**A target defect formation energy among point defects in crystals that contain niobium**

The aim of this search is to find which of 11 point defects in crystals that contain niobium has a defect formation energy of 3.65 eV, within 0.30 eV. The defect formation energy is calculated with SevenNet-l3i5 in SevenNet for one candidate at a time. Earlier calculations give the outward shift of the neighbours for each candidate, as shown in the following table.

| candidate | crystal structure | defect | mean outward shift of neighbours (Å) |
|---|---|---|---|
| Ti3NbO8 | Cmmm | Ti vacancy (site 2 of 2), cell of 23 atoms | 0.154 |
| LiNbO2 | P6_3/mmc | Nb vacancy, cell of 31 atoms | 0.045 |
| Nb4CN3 | Cm | N vacancy (site 3 of 3), cell of 23 atoms | 0.070 |
| NbMoN2 | P-6m2 | Mo-on-Nb antisite, cell of 36 atoms | -0.061 |
| Hf2TiNbO8 | C2/m | Hf vacancy, cell of 35 atoms | 0.167 |
| Ta2NbCN2 | Pm | C vacancy, cell of 35 atoms | 0.027 |
| YNbO4 | P2/c | O vacancy (3-fold site), cell of 23 atoms | 0.137 |
| TaNb2SiC4 | P3m1 | Ta vacancy, cell of 31 atoms | 0.079 |
| TiNbCo4 | F-43m | Co-on-Nb antisite, cell of 24 atoms | -0.055 |
| TaNb5AsP5 | Cm | As-on-Nb antisite (site 5 of 5), cell of 36 atoms | 0.092 |
| Na2TaNbO6 | R-3 | Nb vacancy, cell of 39 atoms | 0.092 |

Among point defects in crystals that contain niobium, earlier results show that those with a larger outward shift of the neighbours mostly also have a higher defect formation energy. This trend guided the choice of candidates.

Starting with the Co-on-Nb antisite in TiNbCo4, the calculated defect formation energy is 0.61 eV. With the result too low, the Nb vacancy in LiNbO2 is chosen next for its larger outward shift of the neighbours of 0.045 Å. It gives 3.49 eV. This value meets the target within the tolerance, so this crystal is the one being looked for.